### Adjusting strain along [001] under uniaxial stress to reach a target volume per atom in BaSrTi2O6 (Amm2)

This search finds the strain along [001] under uniaxial stress that brings the volume per atom of BaSrTi2O6 (Amm2) to 12.07 Å³, with a tolerance of 0.02 Å³. All runs were done with PBEsol in VASP. Keep in mind that the calculations are available at -4.5, -3, -1.5 and 0 % and at no other settings.

We start at 0 %. This gives 12.32 Å³. The current value is too high, and stretching a crystal usually gives it more volume. This points to −1.5 % as the next setting. The run gives 12.20 Å³.

From a linear estimate through the last two points, the target should be reached at roughly −3.1 %. Running at the nearest setting, −3 %, gives 12.08 Å³. That meets the target within the tolerance, which ends the search after three runs.